The task is to find, among 17 crystals that contain selenium, one with a volume per atom of 15.76 Å³ to within 0.50 Å³. I run PBEsol in VASP 6.6.1 for one candidate after another.

I start from the known mean atomic mass of the candidates, listed here.

```
candidate,structure,mean atomic mass (u)
Sn2Sb2Se5,Cm,97.3
MgZnHg2Se4,Pmm2,100.8
VGaSe4,Cmmm,72.8
ZnHgSe2O8,Pm,46.0
ZrHfGe2Se8,C222,87.2
LiIn3As2Se2,P-4m2,82.4
Cd8Se5S3,R3m,86.9
MgCd3TeSe3,P3m1,90.8
Sr3SeS2,P-3m1,67.7
HfSn3Se4S4,R-3m,81.6
In2CdSe4,Ama2,94.0
Sc2SeN,P4/mmm,45.7
MgHfCu2Se4,P-3m1,80.7
SnPb2Se2S,I4mm,120.5
Te3Se,Im-3m,115.4
Zn2GaAgSe4,I-42m,78.0
Mg2Zn2Te3Se,Fmm2,80.1
```

Earlier results for crystals that contain selenium show that those with a higher mean atomic mass mostly have a larger volume per atom. I use this to choose the next candidate. For Te3Se, the first candidate, the volume per atom comes out as 28.82 Å³. Too high, so I move to a lower mean atomic mass and pick Sr3SeS2 (67.7 u). The result is 27.72 Å³. The result is above the target. Next is Sc2SeN, with a lower mean atomic mass of 45.7 u, which gives 15.61 Å³. That matches the target of 15.76 Å³ within the tolerance, and I stop after three runs.